Among 15 gallium-doped crystals, which one has a substitution energy close to 0.81 eV? We accept anything within 0.20 eV. Each run is a SevenNet-0 calculation in SevenNet.

From earlier calculations, we already know the change in volume per atom of each candidate. Here they are.

```
candidate,crystal structure,defect,change in volume (%)
Zn3Hg2Se3S2,R3m,"Ga-doped, cell of 30 atoms",-1.11
Hf3Si2,P4/mbm,"Ga-doped, cell of 30 atoms",0.54
SiGe4Sn5,R3m,"Ga-doped, cell of 30 atoms",-1.84
Si3Sn,P-4m2,"Ga-doped, cell of 32 atoms",-1.11
ScAlO3,R32,"Ga-doped, cell of 40 atoms",0.84
Ta5Si3,I4/mcm,"Ga-doped, cell of 32 atoms",0.35
Al2Cu2Ag,R3m,"Ga-doped, cell of 35 atoms",0.16
Zn2SiO4,I-42d,"Ga-doped, cell of 28 atoms",0.21
Si3GeO8,Pmmm,"Ga-doped, cell of 48 atoms",1.98
Sc2AlInN4,C2/m,"Ga-doped, cell of 32 atoms",0.79
CaAg,Cmcm,"Ga-doped, cell of 24 atoms",-0.10
HfTiO4,P2_12_12,"Ga-doped, cell of 24 atoms",0.72
Al12CuRu,Amm2,"Ga-doped, cell of 56 atoms",0.38
C,diamond,"Ga-doped, +0.5% biaxial strain in the (111) plane, cell of 32 atoms",1.81
Al10WMo,P312,"Ga-doped, cell of 36 atoms",0.00
```

We can lean on earlier results for gallium-doped crystals. In those, the substitution energy is mostly higher where the change in volume per atom is larger. So we pick candidates with that in mind.

We start with Ga-doped Zn3Hg2Se3S2. The result is -1.15 eV.

Below target. We go to Ga-doped CaAg, with its larger change in volume per atom of -0.10 %, and get -0.13 eV.

Draw a straight line through the last two results. It puts the target at a change in volume per atom of about 0.83 %. Of the crystals left, Ga-doped ScAlO3 comes nearest, at 0.84 %. It gives 2.82 eV.

A linear estimate from the last two points says the change in volume per atom should be about 0.20 %. The closest remaining candidate is Ga-doped Zn2SiO4, with 0.21 %. Its result is 0.42 eV.

Use the last two results for a linear estimate. It gives a change in volume per atom near 0.31 %. The best match left is Ga-doped Ta5Si3, at 0.35 %, which gives 0.77 eV.

This is close enough to 0.81 eV. So this crystal is the one we wanted.